## Crystals that contain oxygen with a prescribed Young's modulus

Which of 11 crystals that contain oxygen has a Young's modulus of 76.36 GPa, within 8.00 GPa? Candidates are calculated one after another with PBE in VASP. Earlier calculations give the formation energy of each candidate, as listed below.

| candidate | formation energy (eV/atom) |
|---|---|
| MgHgO2 (P3m1) | −1.36 |
| YAlO3 (P3m1) | −3.02 |
| Sc2TiSiO7 (Cm) | −3.23 |
| ScInO3 (R3c) | −2.52 |
| NaLiTa2O4 (P-3m1) | −2.30 |
| CaTiO3 (cubic perovskite) | −3.10 |
| Na6BiSbO8 (P2) | −1.53 |
| Ti2N2O (I4/mmm) | −1.97 |
| Ca6Ge2SO (Fm-3m) | −1.25 |
| YGaH2O4 (Pm) | −2.03 |
| AlPO4 (I-4) | −2.67 |

Among crystals that contain oxygen, a higher formation energy has mostly gone with a lower Young's modulus in earlier results, and the search uses this to choose.

The first candidate is Ti2N2O, with a Young's modulus of 121.19 GPa.

Too high a value calls for a higher formation energy. The candidate Na6BiSbO8, with −1.53 eV/atom, is calculated next and gives 100.16 GPa.

Since the result exceeds the target, Ca6Ge2SO follows, its formation energy being higher at −1.25 eV/atom. The result is 79.49 GPa.

Here the crystal that was looked for is found, and no further candidates are needed.